The task is to determine the strain along [100] under uniaxial stress that brings the minimum direct gap of TaNO (P2_1/c) to 2.14 eV, allowing a deviation of 0.01 eV. Each run is an LDA calculation in Quantum ESPRESSO 7.5. Consider only -0.75, 0, +0.75 and +1.5 %, since runs at any other setting are not possible here.

A first calculation at 0 % gives 2.07 eV. The value is below the target, and a single point gives no direction. We therefore try +1.5 %, which gives 2.14 eV. Since this agrees with the target 2.14 eV within the tolerance, the search stops here.